The target is a mean nearest-neighbour distance of 2.7049 Å for Al10WMo (P312), with a tolerance of 0.0040 Å. Runs with PBE in CP2K 2026.2 are made at different values of the pressure until it is met. The accessible settings are limited to 0, 4, 8, 12 and 16 GPa.

At 0 GPa, the first calculation gives 2.7514 Å. So far the value is too high. The relevant fact is that pressure usually brings the atoms closer together. Accordingly, 8 GPa is tried next. Its result is 2.7026 Å. With this value the target is reached within the tolerance. The search is complete.